We used UPET 0.3.1 with PET-OMat-S to work out which share of Mg replaced by Zn gave MgO (rock salt) a Young's modulus of 186.7 GPa, allowing 6.0 GPa either way. Only the settings 0, 25, 50, 75 and 100 % are admissible for the calculations.

At 50 %, the starting point, the calculation gave 218.2 GPa. The value was above the target, but a single point did not show the direction, so we tried 25 % next and got 250.7 GPa. A straight line through the last two runs reached the target at about 74 %. The nearest setting available was 75 %, and it gave 185.2 GPa. So we had hit the target within the tolerance and stopped.

To keep track, we put all of those runs into one table, in the order we ran them.

| share replaced (%) | Young's modulus (GPa) |
|---|---|
| 50 | 218.2 |
| 25 | 250.7 |
| 75 | 185.2 |